Searching elemental crystals for a target elastic constant C12

Among 9 elemental crystals, I want one whose elastic constant C12 is 16.4 GPa, within 2.0 GPa. I run r2SCAN+D4 in VASP, one candidate after another. Known volumes per atom of the candidates, from earlier calculations:

```
candidate,structure,volume per atom (Å³)
In,Pm-3m,27.881
Si,Pm-3m,15.922
As,Pm-3m,19.528
Mg,fcc,22.516
Al,fcc,15.679
Bi,Pm-3m,34.045
Ba,bcc,64.683
Ca,fcc,42.806
Sb,Pm-3m,28.984
```

Among elemental crystals, a larger volume per atom has mostly gone with a lower elastic constant C12 in earlier results. This guides my choice.

The first calculation, for Al, gives 68.4 GPa. Too high. Moving to a larger volume per atom, the next choice is Ca (42.806 Å³), which yields 17.0 GPa. This crystal fits, which ends the search.